We want to find the biaxial strain in the (0001) plane at which the mean nearest-neighbour distance of Bi2S3 (R-3m) reaches 2.7998 Å, within 0.0010 Å. To answer this, we run rev-vdW-DF2 calculations in VASP 6.6.1. The settings open to us are limited to -1.5, -0.75, 0, +0.75 and +1.5 %, so only these can be considered.

A first run at +1.5 % gives a value of 2.8057 Å. We know that stretching a crystal usually moves its atoms apart. With the current value too high, this points to +0.75 % as the next setting, and the run there gives 2.7993 Å. With this, the target of 2.7998 Å is met within the tolerance, and we stop.